A search of crystals that contain gallium for a prescribed formation energy

The question is which of 12 crystals that contain gallium has a formation energy of -1.0658 eV/atom, within 0.0400 eV/atom. The formation energy is calculated for one candidate at a time with PBEsol in VASP 6.6.1.

The volume per atom of each candidate is known from earlier calculations and is listed in the following table.

```
candidate            volume per atom (Å³)
Ga5As4P (I-4m2)                     22.14
Y2GaBN4 (Pm)                        11.71
Ga3B2As5 (R3m)                      18.93
Al2Ga2AsP3 (P3m1)                   20.87
Ga3InTe2S4 (Cm)                     26.57
Sc4Al3GaIn2N10 (Cm)                 10.43
Ga5Sb2AsP2 (Cm)                     23.70
TiGaCo2 (P4/mmm)                    11.92
AlGaCu2O4 (C2/m)                    10.44
Sc4AlGaIn2N8 (Cm)                   10.98
Ga4SbAs2P (P1)                      23.35
Ga3AsN4 (P3m1)                      12.39
```

Within crystals that contain gallium, those with a larger volume per atom have in earlier results mostly shown a higher formation energy. The next candidate is chosen with this in mind.

TiGaCo2 is calculated first and gives -0.4806 eV/atom. Being above the target, the result points to a crystal with a smaller volume per atom. For Sc4Al3GaIn2N10, with 10.43 Å³, the calculation gives -1.1697 eV/atom. A straight line through the last two results places the target at a volume per atom of about 10.65 Å³. Of the remaining candidates, AlGaCu2O4 comes nearest (10.44 Å³), and it gives -1.7739 eV/atom. Contrary to expectation, the calculation for AlGaCu2O4 moves the result away from the target. The volume per atom is therefore not decisive by itself. The search is continued. Being below the target, the result points to a crystal with a larger volume per atom. For Y2GaBN4, with 11.71 Å³, the calculation gives -1.0923 eV/atom. The crystal sought has thereby been found, after four runs in total.